Aim of this series: the pressure giving Mg2Sn (antifluorite) a mean nearest-neighbour distance of 2.8934 Å within 0.0060 Å, found from runs with WC in SIESTA 5.4.2. We could run the calculations at 0, 2, 4, 6 and 8 GPa, and at no other settings.

A first calculation at 4 GPa gave 2.8590 Å. The value so far was too low. Since pressure usually brings the atoms closer together, the next run used 0 GPa, on the side this pointed to, and gave 2.9297 Å. A straight line through the last two runs reached the target at about 2.1 GPa. The nearest available setting was 2 GPa, which gave 2.8926 Å. The search ended here, since the result was inside the tolerance. Total: three runs.